Which of the crystals that contain aluminium has the wanted band gap?

Among 12 crystals that contain aluminium, which one reaches a band gap of 5.75 eV within 0.20 eV? The band gap is calculated for a single candidate at a time, using PW91 in GPAW. The geometries were not relaxed in this step, but earlier with PBEsol. The mean atomic mass needs no new calculation. The values for all candidates are these:

```
candidate   structure  mean atomic mass (u)
GaAlN2         Pmn2_1                    31
Al2CuAgCl8        P-4                    42
Y3AlO6             Cm                    39
Sc2AlBiO6       P-6m2                    42
AlCoAg2          P3m1                    75
Ti2AlN       P6_3/mmc                    34
Al3PN2         Cmc2_1                    23
AlNO4          P3_221                    17
AlInO3           R-3c                    38
AlNi2Cu4Pt       R-3m                    74
Al3InSn2O8         Cm                    40
Al4NiMo        I4/mmm                    44
```

To choose the next candidate, we rely on a trend seen in earlier results for crystals that contain aluminium: a higher mean atomic mass mostly comes with a smaller band gap.

Ti2AlN goes first, with a band gap of 0.00 eV. Too low, so we move to a lower mean atomic mass and try Al3PN2 (23 u). Its result is 2.53 eV. That is too low, so next comes a crystal with a lower mean atomic mass: AlNO4, whose mean atomic mass is 17 u. It gives 5.67 eV. With this result inside the tolerance, the search has found its crystal after three runs.